We vary the share of S replaced by Te for HfSnSe2S2 (C2). The goal is a lattice parameter c of 6.4636 Å, within 0.0200 Å. The calculations use PET-OMat-S in UPET. The runs are limited to 0, 25, 50, 75 and 100 %.

We start at 0 %. The result is 6.0351 Å. The first run sits at one end of the available settings. Its value is too low. Settings on one side remain to be tried. Next comes 50 %, with a result of 6.3501 Å. Draw a straight line through the last two results. It meets the target near 68 %. The closest setting we can use is 75 %, which gives 6.4126 Å. The last two runs give a linear estimate of about 95 %. The nearest available setting is 100 %. There we get 6.5011 Å. The settings 75 % and 100 % sit next to each other, and 6.4636 Å lies between their results. The tolerance is not met by either. The nearest result is 6.5011 Å, from 100 %. A straight line through both results crosses 6.4636 Å at about 89 %.